Which of 10 films that contain phosphorus has an electron affinity of 3.877 eV, within 0.020 eV? To answer this, candidates are calculated one after another with rSCAN in GPAW. The calculations used crystal structures that had been relaxed beforehand with PBEsol.

The band gap of each candidate is known from earlier calculations and is listed in the table below.

| candidate | crystal structure | film | band gap (eV) |
|---|---|---|---|
| Ga4Sb2AsP(010) | Cm | 4.1 Å | 1.56 |
| AlGaInP3(11-20) | P3m1 | 7.9 Å | 1.61 |
| GaInP2(11-20) | R3m | 8.0 Å | 1.58 |
| AlGa2AsP2(11-20) | P3m1 | 3.9 Å | 2.16 |
| Al4AsP3(010) | Cm | 3.9 Å | 2.46 |
| AlP(10-10) | wurtzite | 16.7 Å | 2.13 |
| GaAlP2(100) | Pmn2_1 | 7.7 Å | 2.17 |
| BP(10-10) | wurtzite | 13.8 Å | 0.63 |
| Al2GaAsP2(010) | Imm2 | 17.6 Å | 1.26 |
| GaP(110) | zinc blende | 3.9 Å | 2.13 |

Among films that contain phosphorus, a larger band gap has mostly come with a smaller electron affinity in earlier results. The search used this to decide which candidate to try. For the first candidate, Al2GaAsP2(010), the result is 4.361 eV. Too high, so a crystal with a larger band gap is tried: GaAlP2(100), at 2.17 eV, which gives 3.873 eV. This crystal meets the target within the tolerance, which ended the search after two runs.